## Finding a crystal with a given minimum direct gap among films that contain silicon

Which of 12 films that contain silicon has a minimum direct gap of 3.307 eV, within 0.100 eV? Calculations in VASP 6.6.1 with PBEsol answer this, one candidate after another. The mean nearest-neighbour distance of every candidate is known from earlier calculations. It is shown below.

\begin{tabular}{lrrr}
\hline
candidate & crystal structure & film & mean nearest-neighbour distance (Å) \\
\hline
MgSiO3(11-20) & R3c & 4.8 Å & 1.7787 \\
CdSiTeC(11-20) & R3m & 5.8 Å & 2.0612 \\
ScAlSi2O7(001) & – & 9 Å, Sc at the surface & 1.6589 \\
SiO2(0001) & P3\_221 & 10.9 Å & 1.5990 \\
HfSiO4(100) & P4/nbm & 7.5 Å & 1.7421 \\
ZrSiSeO3(110) & – & 9 Å, Se at the surface & 1.8243 \\
Cu2SiSeS2(010) & Imm2 & 5.5 Å & 2.1716 \\
Si2Ge2SbN3O2(100) & – & 10 Å, Sb at the surface & 1.8115 \\
MgSiP2(010) & Pna2\_1 & 12.1 Å & 2.2848 \\
MoSi3C4(11-20) & P3m1 & 6.2 Å & 1.8388 \\
SiS2(110) & I-42d & 11.4 Å & 2.0929 \\
Si2Sn3O10(001) & – & 8 Å, Si at the surface & 1.8130 \\
\hline
\end{tabular}

Within films that contain silicon, crystals with a larger mean nearest-neighbour distance mostly show a smaller minimum direct gap. This comes from earlier results. It guides which candidate we try. The search begins with Cu2SiSeS2(010), which gives 0.719 eV. This result is too low. A crystal with a smaller mean nearest-neighbour distance is tried next. That is HfSiO4(100), with a mean nearest-neighbour distance of 1.7421 Å. It gives 3.985 eV. A straight line through the last two results puts the target at a mean nearest-neighbour distance of about 1.8313 Å. Among the remaining candidates, ZrSiSeO3(110) comes nearest, at 1.8243 Å. It gives 1.708 eV. Drawing a straight line through the two latest results gives a mean nearest-neighbour distance of about 1.7666 Å. The nearest candidate left is MgSiO3(11-20), with a mean nearest-neighbour distance of 1.7787 Å. Its result is 3.331 eV. The result lies within the tolerance. So this is the crystal sought.